## Selecting from crystals that contain zirconium by effective hole mass

From a set of 10 crystals that contain zirconium, a crystal with an effective hole mass of 0.8 mₑ, within 0.1 mₑ, is to be found. For this, r2SCAN calculations in the unnamed code are carried out on one candidate after another.

The following table gives, for each candidate, the band gap taken from earlier calculations.

```
candidate,band gap (eV)
ZrS2 (Pca2_1),1.3
ScZrTaO6 (P4_2nm),3.8
Zr3HfS8 (I-42m),1.3
SrZrAl2O6 (I-42m),3.3
ZrPtS4 (Imma),0.8
Zr2TiPb3O9 (Amm2),3.0
BaCaZr2O6 (Cmmm),3.7
La2ZrHfO7 (Imma),4.6
ZrHfSn2O6 (R3m),3.2
CeZr3O8 (Pm-3m),2.4
```

Earlier results for crystals that contain zirconium show that those with a larger band gap mostly have a larger effective hole mass. This guides the choice of candidates.

The first calculation concerns ZrHfSn2O6. Its effective hole mass comes out at 1.0 mₑ. This is above the target, so a crystal with a smaller band gap is taken next. The choice is CeZr3O8, whose band gap is 2.4 eV, and it gives 1.5 mₑ. The result for CeZr3O8 departs from the expected trend and lies further from the target. This indicates that the band gap alone does not govern the outcome. The search proceeds nonetheless. As the value is too high, a candidate with a smaller band gap is selected, namely ZrPtS4, with 0.8 eV. Its result is 0.8 mₑ. The result matches the target of 0.8 mₑ within the tolerance, so this crystal is the one sought, found after three runs.